Using PBEsol in VASP, candidates from 12 crystals of space group R-3 are calculated one after the other until one has an elastic constant C12 within 3.0 GPa of 132.7 GPa.

From earlier runs, the volume per atom of each candidate is as follows.

```
candidate   volume per atom (Å³)
ZnGeO3                     9.940
CsSbF6                    18.279
Mg6WSO12                  10.142
TaNbAg2O6                 11.939
CaPbO3                    14.419
CaZnC2O6                  10.683
ZnSiO3                     9.034
ZnSnO3                    11.454
Mg6TeSeO12                10.718
In2O3                     13.523
KSbO3                     15.471
MgHfO3                    11.344
```

Guiding the choice: in earlier results for crystals of space group R-3, those with a larger volume per atom mostly had a lower elastic constant C12.

The search starts with ZnGeO3, whose elastic constant C12 comes out at 161.2 GPa. Too high. Next is ZnSnO3, which has a larger volume per atom (11.454 Å³), giving 150.2 GPa. The two most recent results, joined by a straight line, point to a volume per atom of roughly 13.863 Å³. In2O3, with 13.523 Å³, is the nearest remaining candidate, and its calculation gave 119.4 GPa. A linear estimate from the last two results places the target near a volume per atom of 12.630 Å³. The closest remaining candidate is TaNbAg2O6 (11.939 Å³), which gives 130.3 GPa. This is the crystal we were looking for, so the search stops here.